Searching over isotropic strain for a target band gap in CaS (rock salt)

The task is to find the isotropic strain at which CaS (rock salt) has a band gap of 2.16 eV. A result within 0.02 eV counts. We use PBE in the unnamed plane-wave code. We can only run the calculation at a fixed set of settings. These are -3, -2.5, -2, -1.5, -0.5, 0, +0.5, +1, +1.5 and +2.5 %.

The first run is at 0 %. It gives 2.38 eV. The value is above the target. With a single point we cannot yet see the direction. We try +1 %. The result is 2.44 eV. Draw a straight line through the last two runs. It reaches the target at about −3.67 %. The nearest available setting is −3 %. It gives 2.15 eV. That is within the tolerance, so the search ends.